KTlBr2 (P-3m1): adjusting the biaxial strain in the (0001) plane to match a given mean nearest-neighbour distance

We want the biaxial strain in the (0001) plane that brings the mean nearest-neighbour distance of KTlBr2 (P-3m1) to 3.281 Å, with a tolerance of 0.001 Å. To find it, we run calculations with PBEsol in Quantum ESPRESSO 7.5 at several settings. Only the settings -0.5, 0, +0.5 and +1 % are open to us, so we work with these.

At 0 %, the first calculation gives 3.270 Å.
So far the result is too low. Here it helps that stretching a crystal usually moves its atoms apart. Following that, we move to +0.5 %, which gives 3.275 Å.
From the last two results, a straight line suggests about +1.10 %. So we try +1 %, the nearest available setting. The result is 3.280 Å.
This meets the target of 3.281 Å within the tolerance, which took three runs in all.